A search among crystals that contain magnesium for a given volume per atom

Which of 11 crystals that contain magnesium reaches a volume per atom of 22.12 Å³ within 0.50 Å³? We answer this by calculating each candidate in turn with LDA in SIESTA. The known mean atomic mass of all candidates appears in the table below.

```
candidate   structure  mean atomic mass (u)
MgHg2S3          P3m1                  86.9
Mg2TeSe         P-6m2                  63.8
MgAl2H8         P-3m1                   7.8
MgCuO2            R3m                  30.0
MgZnTe2          R-3m                  86.2
Li2MgO2         P-3m1                  14.0
Mg3Zn        P6_3/mmc                  34.6
MgSiSe3           R-3                  57.9
MgCd4Te2S3       I4mm                  82.5
MgAgHBr2         Pmmm                  58.6
MgO          P6_3/mmc                  20.2
```

Among crystals that contain magnesium, a higher mean atomic mass mostly goes with a larger volume per atom, according to earlier results. The search uses this to pick the next candidate.

The first candidate is MgZnTe2, and its volume per atom comes out as 24.23 Å³. Too high. The next candidate, MgCd4Te2S3, has a lower mean atomic mass (82.5 u) and yields 21.89 Å³. This crystal meets 22.12 Å³, and the search concludes.